Going through crystals of two elements to match a minimum direct gap

Let's search 12 crystals of two elements for one whose minimum direct gap comes to 2.56 eV, within 0.20 eV, calculating one candidate at a time with HSE06@PBE in GPAW. These calculations start from structures relaxed earlier with another method, namely LDA. Already known for each candidate is its mean atomic mass, shown below.

| candidate | mean atomic mass (u) |
|---|---|
| SiO2 (P4_12_12) | 20 |
| SnS2 (I-42d) | 61 |
| SnO2 (Pbcn) | 50 |
| CdSe (zinc blende) | 96 |
| ZnTe (wurtzite) | 96 |
| SiO2 (P3_221) | 20 |
| K2Se (antifluorite) | 52 |
| MgO (P4_2/mnm) | 20 |
| K2S (P6_3/mmc) | 37 |
| MgO (zinc blende) | 20 |
| MgO2 (Pa-3) | 19 |
| SiGe4 (C2/m) | 64 |

Earlier results for crystals of two elements show that those with a higher mean atomic mass mostly have a smaller minimum direct gap, so we use that to choose.

Starting with MgO2, we get a minimum direct gap of 6.70 eV.

The value is too high. A crystal with a higher mean atomic mass is taken next, SiGe4 (64 u), and gives 1.46 eV.

Drawing a straight line through these two points, the target falls near a mean atomic mass of 55 u. Closest among the remaining crystals is K2Se (52 u), which gives 3.41 eV.

From a straight line through the last two results, we'd want a mean atomic mass around 57 u. That points to SnS2 (61 u), with a result of 2.58 eV.

That matches 2.56 eV, so the search ends here after four runs.